Search among crystals that contain silver for a specified shear modulus

Among 14 crystals that contain silver, a crystal with a shear modulus of 23.11 GPa ± 1.00 GPa is sought. Candidates are calculated one after another using MACE 0.3.16 at the MACE-MPA-0 level.

Earlier calculations provide the volume per atom for every candidate, as shown below.

```
candidate            volume per atom (Å³)
MgAg6P4 (P-6m2)                     17.70
AlCu2Ag2 (R3m)                      15.21
Ag3PO3 (R3c)                        14.04
Cs2K3AgTeO2 (P-4m2)                 35.09
Ti2AgSbO6 (R3)                      14.34
Fe3NiAg2Pt6 (C2/m)                  14.80
Sc2CuAgS4 (I-4)                     22.96
AlAgO2 (I-42d)                      13.19
Cu6Ag6Sn3Sb (Pmm2)                  17.21
ZnAg2SiSe4 (I-4)                    24.93
CoAg (P-3m1)                        14.74
Al5Ag (P2/m)                        16.60
Ni2Cu3AgSn2 (Amm2)                  14.73
Ni3AgBi (P-6m2)                     16.51
```

Earlier results for crystals that contain silver show that those with a larger volume per atom mostly have a lower shear modulus. This is used to guide the choice of candidates. Sc2CuAgS4 was calculated first and yielded 10.22 GPa. As the last result is too low, MgAg6P4, with a smaller volume per atom (17.70 Å³), was calculated next and gave 5.75 GPa. This step, with MgAg6P4, went the wrong way despite the rule of thumb, and the volume per atom alone clearly does not settle the matter. The search is continued. Being below the target, the result points to a smaller volume per atom. For Ag3PO3 (volume per atom 14.04 Å³), the calculation gave 14.81 GPa. To bring the value up, the next pick had a smaller volume per atom. It was AlAgO2, whose volume per atom was 13.19 Å³, and the result was 22.83 GPa. The target of 23.11 GPa is thereby met within the tolerance, and this crystal is identified as the one sought.